**Finding the share of F replaced by H at which KF (rock salt) reaches a target Young's modulus**

We want a Young's modulus of 46.1 GPa for KF (rock salt), within 1.0 GPa. The setting to change is the share of F replaced by H. All runs are PBEsol calculations in VASP. The choice is limited to 0, 25, 50, 75 and 100 %. A run at a setting in between is not possible.

We begin with 100 % and obtain 26.8 GPa. We started at an extreme setting. The value there is too low. This leaves settings on one side only. Next comes 75 %, with a result of 31.3 GPa. This is closer, but still short of the target. The next run is at 25 %, further on. The result is 41.3 GPa. A straight line through the last two runs reaches the target at about 1 %. The nearest available setting is 0 %. It gives 46.4 GPa. It is within the tolerance. So four runs were enough to reach the target.